At which pressure does the lattice parameter b of GeSb2Te2S2 (Cm) reach 5.830 Å, to within 0.003 Å? Calculations with PET-OMat-S in UPET answer the question. The available runs cover 0, 0.5, 1 and 1.5 GPa and nothing in between.

At 1.5 GPa, the first calculation yields 5.807 Å.

The value so far is too low. Since pressure usually shortens the lattice parameters, the next setting to try is 1 GPa, which gives 5.830 Å.

This lies close enough to the target to end the search.